The question here is at which pressure the lattice parameter a of Li2InSn (Heusler) reaches 6.54 Å, within 0.02 Å. We answer it with calculations using PET-OMAD-S in UPET 0.3.1. Keep in mind that runs exist for 0, 2, 4, 6 and 8 GPa only.

At 0 GPa, the first run gives 6.72 Å.
Given that the value is too high and that pressure usually shortens the lattice parameters, the appropriate next setting is 4 GPa. It yields 6.53 Å.
This is within the tolerance, so the search stops here.
An interpolation between the runs suggests that exactly 6.54 Å corresponds to about 3.79 GPa.